### On the choice of share of Si replaced by Ge for a specified lattice parameter b in Si2Sn (C2/m)

The target is a lattice parameter b of 4.187 Å for Si2Sn (C2/m), with a tolerance of 0.009 Å. The share of Si replaced by Ge is varied between runs, each calculated with PBE in the unnamed plane-wave code. At settings other than 0, 25, 50, 75 and 100 %, no runs could be done.

A first run is made at 50 %. It gives 4.204 Å. Being too high, the result calls for a change of setting whose direction is not yet known. The run at 25 % gives 4.159 Å. Of the two neighbouring settings 25 % and 50 %, whose results bracket the target of 4.187 Å, neither lies within the tolerance. The best available value is 4.204 Å, obtained at 50 %. A linear interpolation places the target at about 41 %.